**Searching crystals of space group P-62m that contain silicon for a chosen shear modulus**

We looked among 8 crystals of space group P-62m that contain silicon for one whose shear modulus came to 78.82 GPa, within 2.00 GPa, calculating one candidate after another with MACE-MPA-0 in MACE. For each candidate, the formation energy was known from previous calculations. These values are collected in the following table.

| candidate | formation energy (eV/atom) |
|---|---|
| Ti3Co3Si2Pb | -0.476 |
| ScAgSi | -0.534 |
| HfRhSi | -1.047 |
| Ti3Co3Si2Sn | -0.626 |
| Pd6Si2Ge | -0.618 |
| MnPdSi | -0.448 |
| Ti3Ir3Si2Ge | -0.855 |
| Pt6SiGe2 | -0.452 |

Previous calculations on crystals of space group P-62m that contain silicon had shown a tendency for the shear modulus to be lower when the formation energy was higher. That tendency guided which candidate came next.

The first candidate was Pd6Si2Ge, with a shear modulus of 42.68 GPa. Too low, and the search moved to a lower formation energy, choosing HfRhSi (-1.047 eV/atom), which gave 86.47 GPa. The value was too high, pointing to a higher formation energy. The next candidate, Ti3Ir3Si2Ge with -0.855 eV/atom, gave 74.17 GPa. The search ended without a match. Judging by the results so far and the rule that had guided the search, the crystal we wanted should have had a formation energy between -1.047 eV/atom and -0.855 eV/atom, yet none of the untried candidates fell in that range. The closest result, after three runs, was that of Ti3Ir3Si2Ge, at 74.17 GPa.